**Screening films that contain indium for a target value of work function**

Which of 12 films that contain indium has a work function of 4.04 eV, within 0.05 eV? Calculations with PBE in VASP 6.6.1 answer this, one candidate at a time. For each of the candidates, the mean nearest-neighbour distance has been determined in previous calculations. The values are as follows.

\begin{tabular}{lrrr}
\hline
candidate & crystal structure & film & mean nearest-neighbour distance (Å) \\
\hline
GaIn2Sb2As(010) & Imm2 & 13.5 Å & 2.67 \\
Al3In(110) & Pmmm & 7.2 Å & 2.90 \\
In2SbAs(11-20) & R-3m & 4.1 Å & 2.72 \\
La3Al2Ga3In(100) & – & 13 Å, In at the surface & 2.88 \\
In3NiAg(11-20) & P3m1 & 9.3 Å & 2.70 \\
In4Ni(110) & Ccce & 5.6 Å & 2.62 \\
InPb(11-20) & R-3m & 14.0 Å & 3.32 \\
ZrInCuBi(100) & P4/nmm & 8.4 Å & 2.79 \\
In4CoAu(11-20) & R-3m & 6.8 Å & 2.67 \\
Ga2In3Te3Se2(100) & C2/m & 9.5 Å & 2.77 \\
InNi3(111) & Cu3Au type & 6.5 Å & 2.55 \\
NaIn(001) & Fd-3m & 9.3 Å & 3.23 \\
\hline
\end{tabular}

Earlier results for films that contain indium show that those with a larger mean nearest-neighbour distance mostly have a smaller work function. This guides the choice among the candidates. The search starts with InPb(11-20), and the result is 3.68 eV. This is too low, so a crystal with a smaller mean nearest-neighbour distance comes next: NaIn(001), whose mean nearest-neighbour distance is 3.23 Å. It gives 2.98 eV. The result for NaIn(001) departs from the target, against the rule of thumb, which makes clear that the mean nearest-neighbour distance is not all that counts. The search proceeds nonetheless. Being too low, this points towards a smaller mean nearest-neighbour distance. The candidate In2SbAs(11-20), with a mean nearest-neighbour distance of 2.72 Å, gives 4.69 eV. A linear estimate through the last two points gives a mean nearest-neighbour distance of about 2.91 Å for the target. The remaining candidate closest to this is Al3In(110), with 2.90 Å, and the calculation gives 4.04 eV. The value lies within the tolerance, so this is the crystal the search was meant to find.